Adjusting the pressure to set the volume per atom of AlGaPN (R3m)

The aim was to find the pressure that brings the volume per atom of AlGaPN (R3m) to 14.6 Å³, within a tolerance of 0.1 Å³, on the basis of PBEsol+D3(BJ) calculations carried out in SIESTA. Runs can be carried out only at 0, 2.5, 5 and 10 GPa, with no intermediate settings.

Starting at 0 GPa, we obtain 14.9 Å³. It is known that pressure lowers the volume per atom. As the value reached so far is too high, the search moves to the side this points to, where 5 GPa gives 14.3 Å³. From a straight line through the last two points, the target should lie at roughly 2.5 GPa. The run at 2.5 GPa, the nearest setting available, yields 14.6 Å³. This agrees with the target of 14.6 Å³ within the tolerance, and the search therefore ends here.